Task: find the biaxial strain in the (0001) plane at which the minimum direct gap of HfSiC2 (R3m) reaches 2.209 eV, within 0.006 eV. Calculations with HSE06@PBE in GPAW 26.7.0 answer this. Geometries were taken from PBE relaxations done before these calculations. Runs are possible only at 0, +0.75, +1.5 and +2.25 %.

At 0 %, the first result is 2.132 eV. Run one took an extreme setting and fell short. Settings on one side are all that is left. Trying +1.5 % gives 2.205 eV. This lies within the tolerance. Done in two runs.